We search for the biaxial strain in the (010) plane that sets the band gap of Al2GaInO6 (Cm) to 3.833 eV within 0.010 eV. Each run uses r2SCAN in the unnamed plane-wave code. Calculations are available only at -3, -2, -1 and 0 %.

The first run, at 0 %, gives 3.627 eV. At the edge of the available range, the first setting gives a value below the target. The search is thus restricted to one side. Setting -1 % is tried next and yields 3.736 eV. A straight line through the last two runs reaches the target near -1.9 %. The nearest available setting is -2 %. It gives 3.835 eV. This agrees with the target within the tolerance, and the search ends.